### Finding the right strain along [110] under uniaxial stress for a chosen band gap in ZrHfO4 (P-4m2)

At which strain along [110] under uniaxial stress does the band gap of ZrHfO4 (P-4m2) reach 4.570 eV, give or take 0.020 eV? Calculations with SCAN in VASP 6.6.1 can answer that. For the geometry, an earlier relaxation with PBE was used. Runs are possible at 0, +1, +2 and +3 %, and at no other settings.

The search opens at 0 %, with a result of 4.774 eV. The opening run sat at one end of the range of settings, and its value was too high. With only one direction left to explore, we move to +1 %, which produces 4.680 eV. On a straight line through the last two points, the target sits at about +2.2 %. The closest setting available is +2 %, with a result of 4.569 eV. This meets the target of 4.570 eV within the tolerance, so no further runs are needed. In all, the search took three runs.

Here is the full list of runs, set out in the order in which they were made.

| strain (%) | band gap (eV) |
|---|---|
| 0 | 4.774 |
| 1 | 4.680 |
| 2 | 4.569 |